# Finding the right biaxial strain in the (0001) plane for the maximum atomic spin moment of CrSe2 (CdI2 type)

For CrSe2 (CdI2 type), we want a maximum atomic spin moment of 2.520 μB (within 0.007 μB) and ask which biaxial strain in the (0001) plane gives it. Calculations with rev-vdW-DF2 in VASP were used to find out. The calculations could be done at -3, -1.5, 0, +1.5 and +3 % only.

The run at 0 % comes out at 2.480 μB.

That falls short of the target. To find out which direction helps, we made a second run at +3 % and got 2.553 μB.

A linear estimate based on the last two runs gives about +1.6 %. We ran +1.5 %, as close to that as possible, and obtained 2.516 μB.

That lies within the tolerance of the target, so no more runs are needed.